Which biaxial strain in the (0001) plane brings the mean nearest-neighbour distance of Ti2GeC (P6_3/mmc) to 2.292 Å within 0.001 Å? Runs with MACE-MPA-0 in MACE answer this. The search is limited to 0, +1, +2 and +3 %. Runs at other settings are not possible.

A first calculation at 0 % returns 2.279 Å. The value so far is too low. Since stretching a crystal usually moves its atoms apart, the next setting is +1 %. It gives 2.285 Å.

A straight line through the last two runs reaches the target near +2.2 %. The closest available setting is +2 %, which gives 2.292 Å. The value is close enough. The search ends after three runs.